### Pressure needed for a chosen Fermi velocity in InAgPCl (P-6m2)

Which pressure brings the Fermi velocity of InAgPCl (P-6m2) to 5.72 ×10⁵ m/s within 0.02 ×10⁵ m/s? Runs with rVV10 in VASP answer this. The available settings are 0, 2, 4 and 6 GPa. No other settings can be run.

First run: 2 GPa, giving 5.42 ×10⁵ m/s. That is too low. We need a second point to see the trend and choose 6 GPa. The result is 5.71 ×10⁵ m/s. At 6 GPa, the value is 5.71 ×10⁵ m/s, close enough to 5.72 ×10⁵ m/s. Total: two runs.